Biaxial strain in the (0001) plane needed to reach a target minimum direct gap in MgI2O6 (P3)

Using HSE06@PBE in GPAW 26.7.0, we determine at which biaxial strain in the (0001) plane the minimum direct gap of MgI2O6 (P3) comes to 4.76 eV, within 0.01 eV. Before these calculations, the structures had been relaxed with another method, PBE+D3(BJ). Keep in mind that runs exist only for -1.6, -0.8, 0, +0.8 and +1.6 %, so the answer must be one of these settings.

The search starts at 0 %, and the value there is 4.83 eV. Too high so far. A second point is needed to see the direction, and the run at -1.6 % gives 4.75 eV. That result is close enough to the target of 4.76 eV, and no further runs are needed.